We want a crystal among 13 crystals of space group Pmm2 whose bulk modulus is 92.34 GPa to within 10.00 GPa. Each candidate is calculated separately with PBEsol in VASP.

The table lists the mean nearest-neighbour distance of each candidate, taken from earlier calculations.

| candidate | mean nearest-neighbour distance (Å) |
|---|---|
| Al8BiAs7 | 2.47 |
| Al4SbAsP2 | 2.43 |
| MgZnCd2Te4 | 2.71 |
| Hg4Te3Se | 2.75 |
| ZrHfTi2N4 | 2.17 |
| Cd4Te2SeS | 2.64 |
| InBAsP | 2.18 |
| VWC2 | 2.14 |
| RbYTeO | 2.54 |
| SiGe2Pb | 2.51 |
| Ta2NbVC4 | 2.17 |
| Al2Ga2BiSb3 | 2.67 |
| ZrHfSeO3 | 2.12 |

The choice follows a trend from earlier results for crystals of space group Pmm2: where the mean nearest-neighbour distance is larger, the bulk modulus is mostly lower. We begin with RbYTeO. Its bulk modulus comes out as 29.13 GPa. To raise the value, the next choice has a smaller mean nearest-neighbour distance: Al4SbAsP2, with 2.43 Å, giving 72.98 GPa. The last result is below the target, so ZrHfTi2N4 follows, whose mean nearest-neighbour distance of 2.17 Å is smaller. It yields 276.87 GPa. Since the value exceeds the target, we pick InBAsP, with a larger mean nearest-neighbour distance of 2.18 Å. Its result is 88.43 GPa. This crystal is the one that was looked for, so the search ends after four runs.